Among 11 crystals that contain titanium, one with a volume per atom of 15.49 Å³, within 0.50 Å³, was to be found. Candidates were calculated one at a time with PBE in VASP. The following table lists the mean atomic mass of each candidate, as already known:

```
candidate   structure  mean atomic mass (u)
Ti4Ta          I4/mmm                 74.48
Hf2Ti          P6/mmm                134.95
Ti3Al      Cu3Au type                 42.65
TiPdSe4         P-6m2                 78.36
Ti7W            Fm-3m                 64.86
TiH          wurtzite                 24.44
Ti3Al4Ni        Im-3m                 38.78
Ti3H2           P-62m                 29.12
TiC2             Fddd                 23.96
ZrTiSi4          F222                 41.91
NaTi3      Cu3Au type                 41.65
```

Earlier results for crystals that contain titanium show that those with a higher mean atomic mass mostly have a larger volume per atom, and this was used to guide the choice of candidates.

The search was started with Hf2Ti, which gave 20.47 Å³. Too high a result was obtained, and the next candidate, TiPdSe4, was picked for its lower mean atomic mass of 78.36 u. Its result is 23.27 Å³. The result for TiPdSe4 moved away from the target, against the rule of thumb, so the mean atomic mass is not all that counts. The search was continued. To bring the result down, Ti3H2 was taken next, as its mean atomic mass of 29.12 u is lower. It gave 10.99 Å³. A straight line through the last two results puts the target at a mean atomic mass of about 47.16 u. Of the candidates left, Ti3Al comes nearest (42.65 u), and it gave 16.62 Å³. The last two results, joined by a straight line, reach the target at a mean atomic mass of about 39.93 u. The candidate nearest to this, Ti3Al4Ni (38.78 u), gave 15.25 Å³. This lies within the tolerance, and the search was stopped after five runs, with this crystal as the result.